Searching crystals that contain molybdenum for a target elastic constant C11

Which of 10 crystals that contain molybdenum has an elastic constant C11 of 266 GPa, within 8 GPa? We calculated the elastic constant C11 for one candidate at a time with SevenNet-l3i5 in SevenNet 0.13.0.

From earlier calculations, the candidates have the following mean nearest-neighbour distances:

| candidate | mean nearest-neighbour distance (Å) |
|---|---|
| NbMoB4 (P6/mmm) | 2.001 |
| HfCo4Mo (F-43m) | 2.517 |
| TiMoN (P3m1) | 2.086 |
| ZrNb2Co7Mo3 (R3m) | 2.494 |
| NbCr2MoN2 (P4mm) | 2.106 |
| Ta2Mo2CN (I-4m2) | 2.138 |
| TaAlWMo (F-43m) | 2.748 |
| VMo2C3 (P-6m2) | 2.159 |
| ZrMo3CN3 (P3m1) | 2.195 |
| TaNb4Mo5 (P4/mmm) | 2.806 |

Going by earlier results for crystals that contain molybdenum, candidates with a larger mean nearest-neighbour distance should mostly have a lower elastic constant C11, so the choice is made on that basis. For VMo2C3, the first candidate, the elastic constant C11 is 537 GPa. Too high. A larger mean nearest-neighbour distance should help, so TaAlWMo (2.748 Å) comes next, giving 261 GPa. This crystal matches the target of 266 GPa, and the search stops.